Which of 9 films with (111) faces that contain chlorine has an ionisation energy of 8.261 eV, within 0.100 eV? To find out, we calculate the ionisation energy with HSE06@PBE in GPAW, one candidate at a time. Keep in mind that a different method, PBE, was used to relax the crystal structures before these calculations were done. For each candidate, the band gap is known from previous calculations. These values are collected here.

```
candidate	crystal structure	film	band gap (eV)
Cs2PbCl6(111)	Fm-3m	12.5 Å	2.69
K2PdCl6(111)	Fm-3m	17.2 Å	2.46
Tl2SnCl6(111)	Fm-3m	11.9 Å	3.81
Cs2SnCl6(111)	Fm-3m	6.2 Å	4.21
Ca2ClF3(111)	–	13 Å, Cl at the surface	6.82
Cd3Cl2F4(111)	–	10 Å, Cl at the surface	4.14
K2PtCl6(111)	Fm-3m	11.5 Å	3.35
Rb2TeCl6(111)	Fm-3m	18.3 Å	3.49
Si4Cl(111)	–	13 Å, H-capped, Cl at the surface	1.53
```

For films with (111) faces that contain chlorine, earlier results show that the band gap and the ionisation energy mostly rise together, so that a larger band gap goes with a higher ionisation energy. We used this trend to pick the next candidate. The first candidate is Cs2PbCl6(111), and its ionisation energy comes out as 8.005 eV. Since we are below the target, we look for a larger band gap. For K2PtCl6(111) it is 3.35 eV, and the result is 7.836 eV. The result for K2PtCl6(111) does not fit the rule of thumb, since it lies further from the target than before. More than the band gap must play a part, so we keep searching. Since we are below the target, we look for a larger band gap. For Tl2SnCl6(111) it is 3.81 eV, and the result is 8.260 eV. This is the crystal we were looking for, so the search ends here after three runs.